For HfSiC2 (P6_3mc), the minimum direct gap should reach 0.90 eV, within 0.03 eV. The task is to find the biaxial strain in the (0001) plane at which this happens. Each run is a PBE calculation in GPAW 26.7.0. The structures used here come from an earlier relaxation with PBEsol. The set of possible settings is -1.6, -0.8, 0, +0.8 and +1.6 %, and no others can be run.

I started at 0 %. This gives 1.06 eV. This is too high. One result is not enough to tell which way to change the setting. I therefore tried -0.8 %, which gives 0.92 eV. This is within the tolerance. The search is complete.